The question here is which of 15 films with (11-20) faces that contain sulfur reaches an electron affinity of 4.288 eV, give or take 0.040 eV. We calculated the electron affinity one candidate at a time, using LDA in CP2K. All crystal structures come from an earlier relaxation with r2SCAN.

We start from the band gaps of the candidates, which were calculated before:

| candidate | crystal structure | film | band gap (eV) |
|---|---|---|---|
| Cd2SeS(11-20) | P3m1 | 6.3 Å | 1.78 |
| Zn2Cd2HgS5(11-20) | R3m | 6.0 Å | 1.82 |
| Ga4CdAs4S(11-20) | R3m | 6.0 Å | 0.57 |
| CdPb4Te4S(11-20) | R3m | 8.8 Å | 0.90 |
| La2SO2(11-20) | P-3m1 | 8.0 Å | 2.33 |
| MgCdS2(11-20) | P3m1 | 4.1 Å | 2.79 |
| ZnS(11-20) | R3m | 7.6 Å | 2.49 |
| CdPbSeS(11-20) | R3m | 8.1 Å | 1.37 |
| Sn2Pb3Se4S(11-20) | R3m | 8.5 Å | 0.87 |
| Cd5Te4S(11-20) | R3m | 4.5 Å | 2.05 |
| Cd3SeS2(11-20) | P-3m1 | 3.9 Å | 0.94 |
| MgS2(11-20) | R-3m | 9.8 Å | 0.80 |
| Pb5Se2S3(11-20) | R-3m | 8.5 Å | 1.07 |
| MnZnS2(11-20) | P3m1 | 7.7 Å | 0.74 |
| Mg3Se2S(11-20) | P3m1 | 8.3 Å | 2.68 |

Our choice was guided by earlier results for films with (11-20) faces that contain sulfur, where those with a larger band gap mostly have a smaller electron affinity.

The first candidate is CdPbSeS(11-20), and its electron affinity comes out as 3.668 eV. This is lower than we want, so we went to Ga4CdAs4S(11-20), whose band gap of 0.57 eV is smaller. We get 4.709 eV. From a straight line through the last two results, the target lies at a band gap of about 0.89 eV. The nearest candidate left is CdPb4Te4S(11-20), with 0.90 eV, giving 4.097 eV. Drawing a straight line through the two latest results, we expect the target near a band gap of 0.80 eV. The closest remaining candidate is MgS2(11-20) at 0.80 eV, which gives 4.189 eV. The result is too low. MnZnS2(11-20), with a band gap of 0.74 eV, is a candidate with a smaller band gap, and it gives 4.267 eV. This matches 4.288 eV within the tolerance, so the search is over.